## Screening crystals of four elements for a target longitudinal speed of sound

Out of 12 crystals of four elements, one is sought whose longitudinal speed of sound equals 6.7 km/s within 0.1 km/s. The longitudinal speed of sound is computed candidate by candidate with SevenNet-0 in SevenNet.

Previous calculations have determined the volume per atom of all candidates. The table gives these results.

| candidate | structure | volume per atom (Å³) |
|---|---|---|
| ZnCd4HgS6 | Cm | 25.3 |
| CoCuAuPt | Pmm2 | 14.4 |
| TaAlCoIr | P4mm | 13.7 |
| CaZnFe4O8 | R3m | 11.8 |
| Zr4HfC2N3 | I4/mmm | 12.5 |
| Sn4BiSb3O14 | R-3m | 13.7 |
| HfTi2TaO8 | C2/m | 11.6 |
| HfTi2NbO8 | Cmm2 | 11.6 |
| FeSO4F | C2/c | 12.5 |
| InCuW2O8 | P2 | 12.2 |
| MgZnCd3O5 | Cm | 15.0 |
| K2TiTeO6 | Amm2 | 12.9 |

Among crystals of four elements, a larger volume per atom mostly goes with a smaller value of the longitudinal speed of sound, according to earlier results. The search uses this relation.

The search starts with MgZnCd3O5, which gives 4.9 km/s.

The result is below the target. Moving to a smaller volume per atom leads to HfTi2TaO8, whose volume per atom is 11.6 Å³. The calculation gives 6.7 km/s.

This is the crystal that was looked for. No further candidate needs to be examined.